Tuning the mean nearest-neighbour distance of YTaO4 (P2/c) by strain along [001] under uniaxial stress

For YTaO4 (P2/c), the mean nearest-neighbour distance depends on the strain along [001] under uniaxial stress. Using PBEsol in VASP 6.6.1, we search for the strain along [001] under uniaxial stress that gives 1.9729 Å, within 0.0005 Å. Consider only -2, -1, 0, +1 and +2 %, since runs at any other setting are not possible here.

The run at 0 % returns 1.9781 Å.

The current result is too high. It is known that stretching a crystal usually moves its atoms apart. The search therefore moves to −1 %, which gives 1.9755 Å.

A linear estimate based on the last two runs gives about −2.0 %. At −2 %, the nearest available setting, the result is 1.9729 Å.

The result is within the tolerance of the target value, so no further run is needed. The search took three runs.